Selecting a crystal with a target density from crystals of space group P2/m that contain sulfur

From 8 crystals of space group P2/m that contain sulfur, a crystal with a density of 7.29 g/cm³, within 0.06 g/cm³, was sought. Each candidate was calculated individually with r2SCAN+D3(BJ)-ATM in the unnamed code. For all candidates, the mean atomic mass had been determined previously. The values are listed below.

| candidate | mean atomic mass (u) |
|---|---|
| ZrPtS4 | 69 |
| ZrPtSe2S2 | 85 |
| TaSnS4 | 71 |
| HfSnS4 | 71 |
| HfPtSe2S2 | 99 |
| NbSnS4 | 57 |
| ZrHfS4 | 66 |
| SnSeS | 77 |

Candidates were selected using the trend found earlier for crystals of space group P2/m that contain sulfur: a higher mean atomic mass mostly came with a higher density. The search began with HfSnS4, which gave 5.10 g/cm³. The value was below the target. A crystal with a higher mean atomic mass, HfPtSe2S2 at 99 u, was calculated next and yielded 7.29 g/cm³. With this result, the crystal that was looked for had been found.